The target is a volume per atom of 40.1 Å³ for InBi (zinc blende), with a tolerance of 0.1 Å³. The biaxial strain in the (110) plane is varied, and each setting is calculated with optB88-vdW in CP2K. Only the values -2.4, -1.6, -0.8 and 0 % can be sampled in the calculations.

The starting point is 0 %. It gives 40.8 Å³.

The value so far is too high. We know that stretching a crystal usually gives it more volume. The next run therefore used -0.8 %. It gave 40.5 Å³.

From a straight line through the last two points, the target lies at about -1.87 %. The run at -1.6 % gives 40.1 Å³.

The value is within the tolerance. No further runs are needed. The search took three runs.

For reference, every run is listed below in the order it was made.

```
strain (%)	volume per atom (Å³)
0	40.8
-0.8	40.5
-1.6	40.1
```